Which of 13 crystals that contain germanium has a volume per atom of 37.162 Å³, within 0.800 Å³? This is answered by calculating the volume per atom of one candidate at a time, with MACE-MPA-0+D3(BJ) in MACE 0.3.16. The following table shows the mean atomic mass of all candidates, known in advance.

| candidate | structure | mean atomic mass (u) |
|---|---|---|
| Hf2SiGeO8 | Cm | 48.8 |
| GeS2 | P3_221 | 45.6 |
| GeSnP2 | R3m | 63.3 |
| HfCd2GeO6 | R3 | 57.2 |
| Si2GePb3Cl18 | R32 | 57.9 |
| ZrSi2GeSn2N8 | Pm | 40.7 |
| GePTe3 | R-3 | 97.3 |
| Si2GePbO8 | C2 | 38.7 |
| SiGe2SnO8 | Cmmm | 35.0 |
| Cs2GeSe3 | C2/m | 95.9 |
| SiGeSnN4 | Pm | 39.4 |
| K2GeF6 | P-3m1 | 29.4 |
| TiGeO4 | P6_3mc | 30.7 |

Within crystals that contain germanium, previous results show a link between the two properties: a higher mean atomic mass mostly means a larger volume per atom. The next candidate is chosen with this in mind.

Si2GePb3Cl18 is calculated first, with a result of 31.184 Å³. The last result is too low, so a crystal with a higher mean atomic mass is next: GeSnP2, whose mean atomic mass is 63.3 u. It gives 25.101 Å³. Against the rule of thumb, the result moved away from the target with GeSnP2. The mean atomic mass does not account for everything, so the search goes on. To bring the result up, the search picks a crystal with a higher mean atomic mass: Cs2GeSe3 (95.9 u). It gives 37.512 Å³. With this result the search is complete. It took three runs in total.